Target: a density of 4.04 g/cm³ ± 0.07 g/cm³ for AlGaSbAs (P3m1), by adjusting the share of Sb replaced by P. Calculations: r2SCAN, VASP 6.6.1. The calculations can be run at 0, 33.3, 66.7 and 100 % and at no other settings.

Starting at 66.7 %, the result is 4.23 g/cm³.

Too high, but one run alone gives no direction. A second run at 100 % gives 3.90 g/cm³. The closest result is 3.90 g/cm³ for 100 %, which is still outside the tolerance. Its neighbour setting gives a result on the other side of 4.04 g/cm³, so the target lies between 66.7 % and 100 %. A straight line through both results crosses the target at about 86 %.